**Worked exercise: finding the strain along [0001] under uniaxial stress that gives GaBP2 (R3m) a chosen mean nearest-neighbour distance**

Our target is a mean nearest-neighbour distance of 2.0747 Å for GaBP2 (R3m), with a tolerance of 0.0006 Å. The quantity to vary is the strain along [0001] under uniaxial stress. Calculations are done with PBEsol in VASP 6.6.1. Runs are possible only at the settings -1, -0.5, 0, +0.5 and +1 %.

The first run is at 0 %. It gives 2.0682 Å. We have a value that is too low. It is known that stretching a crystal usually moves its atoms apart. That points the search toward +1 %. With +1 % we obtain 2.0746 Å. The result agrees with the target 2.0747 Å within the tolerance. We stop after two runs.